For Sn4Se3S5 (Cm), the strain along [100] under uniaxial stress is sought that gives a transverse strain of -0.371 % to within 0.040 %. Each setting is evaluated with PBEsol in VASP 6.6.1. Because the runs were restricted to -1.6, -0.8, +0.8 and +1.6 %, intermediate settings are not considered here.

Starting at -1.6 %, the calculation returns 0.397 %. As the result is too high and a crystal that is stretched in one direction usually shrinks across it, the search moves to +0.8 %. That run gives -0.185 %. The last two runs, joined by a straight line, point to roughly +1.57 %. Since +1.6 % is the nearest setting available, it is calculated next and gives -0.362 %. Since the target of -0.371 % is met within the tolerance, the search stops here.

A complete record of the runs, in the order they were made, is given below.

```
strain (%)  transverse strain (%)
-1.6                        0.397
0.8                        -0.185
1.6                        -0.362
```